At which pressure does SiGe2C (P3m1) have a volume per atom of 16.2 Å³, within 0.1 Å³? To find out, we run PBE calculations in VASP at several settings. Calculations are available only at 0, 4, 8, 12 and 16 GPa, so the answer has to be chosen from among these settings.

A first calculation at 0 GPa yields 18.3 Å³. The result up to now is too high. It is known that pressure lowers the volume per atom, so the setting should be changed in that sense, and we therefore try 4 GPa, obtaining 17.4 Å³. Taking the last two runs as points on a straight line puts the target at roughly 9.3 GPa. Running at 8 GPa, as near to that as the settings allow, gives 16.7 Å³. The linear estimate from the last two runs is about 10.9 GPa, so the next run is at the nearest available setting, 12 GPa. It gives 16.2 Å³. The result agrees with 16.2 Å³ to within the tolerance, and no further runs are needed.